### In search of the right strain along [11-20] under uniaxial stress: the mean nearest-neighbour distance of InP (wurtzite)

The aim here is to find the strain along [11-20] under uniaxial stress at which InP (wurtzite) attains a mean nearest-neighbour distance of 2.579 Å, to within 0.001 Å. The answer comes from calculations with MACE-MPA-0, run in MACE. Within this study, a crystal can be computed at -2.4, -1.6, -0.8 and 0 % only.

At 0 %, the starting point, the calculation returns 2.586 Å. It is well established that stretching a crystal usually moves its atoms apart. As the current result was too high, the setting −0.8 % was the sensible next choice, and it returned 2.581 Å. The last step went the right way but not far enough, so the next run is at −2.4 %, further on. It gives 2.571 Å. As the target lies between the outcomes at −2.4 % and −0.8 %, the following calculation is placed at −1.6 %, and it returns 2.576 Å. Between the neighbouring settings −1.6 % and −0.8 %, the results straddle 2.579 Å, and neither is close enough to count as a success. Of the two, −0.8 % comes nearer, giving 2.581 Å. A linear estimate places the target at roughly −1.12 %.